Finding a crystal with a given Fermi velocity among crystals that contain molybdenum

Among 14 crystals that contain molybdenum, one with a Fermi velocity of 2.7 ×10⁵ m/s to within 0.2 ×10⁵ m/s was sought. Candidates were calculated one at a time with LDA in Elk. The geometries used here come from an earlier relaxation with r2SCAN.

Already available for all candidates is the mean atomic mass, as listed here.

| candidate | structure | mean atomic mass (u) |
|---|---|---|
| NbMoSiC | R3m | 57 |
| Nb3Mo | Fm-3m | 94 |
| WMo3 | Immm | 118 |
| TiMo | C2/m | 72 |
| TiMoCN | P3m1 | 42 |
| CrMoSiC | R3m | 47 |
| MoAs | I4_1md | 85 |
| NbVMo2 | P4/mmm | 84 |
| NbWMo2 | P4/mmm | 117 |
| ZrMoCN | P3m1 | 53 |
| TiMo | CsCl type | 72 |
| NbMo3 | Immm | 95 |
| TiMo | R-3m | 72 |
| NbMo3 | Cmmm | 95 |

In earlier results for crystals that contain molybdenum, a higher mean atomic mass usually came with a higher Fermi velocity. Candidates were selected with this in mind.

The first candidate is WMo3, with a calculated Fermi velocity of 6.9 ×10⁵ m/s. As the value is above the target, NbMoSiC is chosen next for its lower mean atomic mass of 57 u, and it gives 3.5 ×10⁵ m/s. From a straight line through the two most recent results, the target corresponds to a mean atomic mass of roughly 43 u. The nearest remaining candidate, TiMoCN (42 u), gives 2.6 ×10⁵ m/s. This matches 2.7 ×10⁵ m/s within the tolerance, and the search ends with this crystal.